# Search over strain along [001] under uniaxial stress for the volume per atom of Sc3Al2InN6 (C2)

Calculations with PET-OMat-S in UPET were used to find the strain along [001] under uniaxial stress at which the volume per atom of Sc3Al2InN6 (C2) came to 10.722 Å³, to within 0.009 Å³. Runs were available for -3, -2, -1 and 0 %, and only for these.

A first run was made at 0 %. It gave 10.777 Å³. −2 % was run next and gave 10.659 Å³. It lay on the side indicated by physics, since stretching a crystal usually gives it more volume and the value so far had been too high. A linear estimate from the last two runs put the target at about −0.9 %. The run was made at −1 %, the closest setting available, and gave 10.719 Å³. The result lay within the tolerance of the target, so no further runs were made.